The aim is to find the biaxial strain in the (0001) plane that brings the band gap of Ga2In2Se3S (P3m1) to 0.94 eV, to within 0.03 eV. Calculations use PBEsol in GPAW 26.7.0. The structures had been relaxed beforehand with r2SCAN+D3(BJ). We can run at -2, -1, 0, +1 and +2 % only.

We start at 0 % and obtain 0.59 eV. This lies below the target. A second run at +2 % sets the direction and gives 0.29 eV. A straight line through the last two runs reaches the target at about -2.3 %. The nearest available setting is -2 %, which gives 0.95 eV. The search ends at -2 % with 0.95 eV, after three runs.